The aim is to determine the pressure at which the maximum zone-centre phonon frequency without LO shift of SiGe (Pmma) reaches 504 cm⁻¹ to within 2 cm⁻¹. The question is addressed through calculations with SCAN in GPAW 26.7.0. Runs were possible at 0, 1.5, 3 and 6 GPa only, and the discussion below is confined to these settings.

The search begins at 3 GPa, where the result is 513 cm⁻¹. The result is too high. Since one run alone does not indicate the direction in which to proceed, a further calculation follows at 1.5 GPa, which yields 503 cm⁻¹. The result agrees with the target of 504 cm⁻¹ to within the tolerance, so no further runs are required.